Which of 11 crystals that contain barium has a shear modulus of 20.19 GPa, within 3.00 GPa? We answer this by calculating one candidate at a time with SevenNet-l3i5 in SevenNet. Earlier calculations already give the formation energy for every candidate. These values are collected in the following table.

| candidate | structure | formation energy (eV/atom) |
|---|---|---|
| Ba2ZrPbO6 | Fm-3m | -2.4742 |
| Ba2HfTiO6 | Fm-3m | -3.2288 |
| Ba3ZnP2O | P4/mmm | -1.2887 |
| Ba2TaGaO6 | Fm-3m | -2.7095 |
| Ba3Zr2Nb2O12 | R-3m | -2.9825 |
| BaSr2Hf3O9 | P-3m1 | -3.3706 |
| BaSrHfTiO6 | P4/nmm | -3.2274 |
| Ba2ZrRuO6 | P4/mmm | -2.4606 |
| BaSrTiNbO6 | F-43m | -2.9408 |
| BaPbO3 | cubic perovskite | -1.6820 |
| BaCaHf2O6 | P4/mmm | -3.3140 |

The choice is guided by earlier results for crystals that contain barium. In those, crystals with a higher formation energy mostly show a lower shear modulus.

For BaSr2Hf3O9, the first candidate, the shear modulus is 95.23 GPa.

Since we are above the target, we move to a higher formation energy. Ba3ZnP2O, at -1.2887 eV/atom, gives 13.68 GPa.

A straight line through the last two results puts the target at a formation energy of about -1.4549 eV/atom. Of the remaining candidates, BaPbO3 (-1.6820 eV/atom) comes nearest. It gives 60.23 GPa.

Here the search is closed with a negative result. The wanted crystal, aimed at 20.19 GPa, should have a formation energy from -1.6820 eV/atom to -1.2887 eV/atom, judging by the guiding rule and the data at hand. No untried candidate has a formation energy there. Of all three runs, the one closest to the goal gave 13.68 GPa for Ba3ZnP2O.